## Searching crystals that contain silicon for a target band gap

This entry looks for a band gap of 0.842 eV, to within 0.200 eV, among 10 crystals that contain silicon, calculating one candidate at a time with G0W0@PBE in VASP 6.6.1. Structures were relaxed beforehand with PBE.

Known mean atomic mass for all candidates:

\begin{tabular}{lrr}
\hline
candidate & structure & mean atomic mass (u) \\
\hline
Be2SiGeAs4 & I-4 & 52.30 \\
SiGe & Cm & 50.36 \\
CrSi2 & P6\_222 & 36.06 \\
HfTiSi2C4 & P3m1 & 41.32 \\
MgHfZnSiO6 & R3 & 39.23 \\
ScGaSi2O7 & C2 & 25.71 \\
Sc2Si2O7 & C2/m & 23.46 \\
Si3SnO8 & P2/m & 27.58 \\
Zr2TiSiO8 & I-4m2 & 32.20 \\
Si5Ge & Imm2 & 35.51 \\
\hline
\end{tabular}

Among crystals that contain silicon, a higher mean atomic mass has mostly gone with a smaller band gap in earlier results, so the choice is made with that in mind.

First candidate: Zr2TiSiO8, with a band gap of 5.622 eV.

Too high. Next is SiGe, which has a higher mean atomic mass (50.36 u), giving 0.937 eV.

This is the crystal we were looking for, so the search stops here.